### Target volume per atom for BaSnO3 (cubic perovskite): a scan over share of Ba replaced by Sr

This search looks for the share of Ba replaced by Sr that brings the volume per atom of BaSnO3 (cubic perovskite) to 13.91 Å³. A deviation of up to 0.04 Å³ is accepted. All runs use PBE+D3(BJ) in SIESTA 5.4.2. Runs were possible only at the settings 0, 33.3, 66.7 and 100 %.

We begin at 66.7 %. The result is 14.17 Å³. The target is lower than this. A second point at 100 % is taken to find the direction. It returns 13.93 Å³. The tolerance is met, and the search stops after two runs.